# A target density of states near the Fermi level among films that contain titanium

Which of 12 films that contain titanium has a density of states near the Fermi level of 1.63 states/eV per atom, within 0.03 states/eV per atom? We calculate the density of states near the Fermi level for one candidate at a time, with PBEsol in the unnamed plane-wave code.

Earlier calculations give the mean nearest-neighbour distance of each candidate. The table lists them.

| candidate | crystal structure | film | mean nearest-neighbour distance (Å) |
|---|---|---|---|
| Ti2VCN2(11-20) | P3m1 | 5.9 Å | 1.9631 |
| Ti2Co3Rh3(111) | – | 8 Å, Rh at the surface | 2.4763 |
| TiW2(100) | Fmmm | 6.3 Å | 2.5993 |
| Ti2TaBi(110) | P4/mmm | 7.4 Å | 2.7685 |
| LaTiO3(100) | Pnma | 11.2 Å | 2.0436 |
| ZrTiSi2Ge2(100) | C2 | 4.4 Å | 2.5299 |
| Ti2NiPtSi2(100) | Pmn2_1 | 3.7 Å | 2.4013 |
| HfTiSi2Ge2(110) | F222 | 4.3 Å | 2.5658 |
| TiSiGe(010) | Fdd2 | 6.5 Å | 2.5839 |
| Ti4Al3(0001) | P6_3/m | 4.5 Å | 2.7422 |
| TiVSi4(010) | Amm2 | 6.9 Å | 2.4403 |
| TiSi(001) | Pnma | 5.0 Å | 2.4546 |

We draw on earlier results for films that contain titanium. In these, a larger mean nearest-neighbour distance mostly means a higher density of states near the Fermi level. That steers the choice.

We start with TiVSi4(010). The result is 0.52 states/eV per atom. Too low. Ti4Al3(0001) has a larger mean nearest-neighbour distance, 2.7422 Å. Its result is 1.64 states/eV per atom. This is within the tolerance of the target, and the search stops after two runs.